Screening crystals that contain lanthanum for a set value of band gap

Candidates from a set of 11 crystals that contain lanthanum are calculated in turn, with PBE in SIESTA, until one has a band gap within 0.10 eV of 2.22 eV. The crystal structures were relaxed beforehand with PBEsol.

For all candidates, the mean atomic mass is known in advance. The values are as follows.

```
candidate	structure	mean atomic mass (u)
LaRu2Si2	I4/mmm	79
LaNbPb2S3O3	Pmm2	79
La2YAlO6	P4/mmm	49
LaYAl2O6	P4/mmm	38
LaNb2AgO7	I-4m2	50
LaPd5	P6/mmm	112
LaNbPb2S2O4	Pmm2	77
LaTaGe2O6	P4/mmm	56
LaYO3	P-3m1	55
La2ZrPbO6	R32	67
La2ZnSiO6	P4/mmm	47
```

The choice is guided by earlier results for crystals that contain lanthanum. In these, a higher mean atomic mass mostly accompanies a smaller band gap. The calculation for LaTaGe2O6, the first candidate, yields 0.00 eV. To raise the value, a candidate with a lower mean atomic mass is taken: LaYAl2O6, at 38 u. The result is 3.18 eV. By a linear estimate from the last two results, the target corresponds to a mean atomic mass near 43 u. La2ZnSiO6, with 47 u, is the closest remaining candidate and gives 0.94 eV. The search yields no result. By the rule of the search and the values obtained so far, the required mean atomic mass is between 38 u and 47 u. The candidates not yet tried all fall outside this range. The closest value, 3.18 eV, belongs to LaYAl2O6.